Screening crystals of three elements for a target effective hole mass

Which of 11 crystals of three elements has an effective hole mass of 2.212 mₑ, to within 0.100 mₑ? I answer it with mBJ in VASP 6.6.1, one candidate after another. The geometries are those relaxed with r2SCAN, a separate step with another method. From earlier calculations, the candidates have the following values of band gap.

| candidate | band gap (eV) |
|---|---|
| InBO3 (R-3c) | 4.94 |
| NbNO (C2/m) | 2.23 |
| Ga6As5N (P31m) | 0.64 |
| TaInO4 (Cmmm) | 4.05 |
| ScAl3N4 (Pm) | 4.74 |
| NbInO4 (Cmmm) | 3.09 |
| Li3Cu5O4 (C2) | 1.58 |
| Sc3InO6 (Cm) | 5.01 |
| Cs2TeCl6 (Fm-3m) | 3.23 |
| Ga2CdS4 (I-4) | 3.53 |
| AlIn2As3 (Imm2) | 1.18 |

Among crystals of three elements, a larger band gap mostly goes with a larger effective hole mass, according to earlier results. That guides which candidate I try. I start with Li3Cu5O4, which gives 1.438 mₑ. Since the result lies below the target, I pick NbInO4, whose band gap is larger at 3.09 eV. It gives 2.241 mₑ. That is within the tolerance, so this is the crystal the search was for.